At which biaxial strain in the (001) plane does the volume per atom of ZrSO (P4/nmm) reach 13.720 Å³, within 0.030 Å³? Calculations with PET-OMat-S in UPET answer this question. Only the following settings are available for the runs: -1.5, -0.75, 0, +0.75 and +1.5 %.

The search begins at +1.5 %, which gives 14.208 Å³. So far the value is too high. Since stretching a crystal usually gives it more volume, the next setting lies on the side that corrects this, and +0.75 % gives 14.070 Å³. From a linear estimate through the last two runs, the target lies at about -1.15 %. The closest setting, -1.5 %, gives 13.706 Å³. Since the result falls within the tolerance of the target, the search ends.